### Searching crystals of space group I4/mmm for a target density

Goal of this workflow: among 10 crystals of space group I4/mmm, find one whose density is within 0.100 g/cm³ of 8.173 g/cm³. The candidates are calculated one at a time in VASP 6.6.1 at the r2SCAN level.

The following table gives the mean atomic mass of each candidate, known before the search starts.

```
candidate	mean atomic mass (u)
Sc3In2N5	43.45
YRu2Ge2	87.26
La4Ni3O8	57.31
Fe	55.84
Al2Pb	87.05
YNi2B2C	39.99
Al	26.98
Co5Ni4	58.83
In2TeS2	84.27
Ba2SrCaZr4O12	47.96
```

For crystals of space group I4/mmm, earlier calculations suggest that mean atomic mass and density tend to rise together. The choice of the next candidate follows this trend.

For In2TeS2, the first candidate, we get 5.851 g/cm³. The result is below the target. Next is YRu2Ge2, whose mean atomic mass is higher at 87.26 u, and it comes out at 8.187 g/cm³. So YRu2Ge2 is the crystal we were looking for, with a value of 8.187 g/cm³, found in two runs.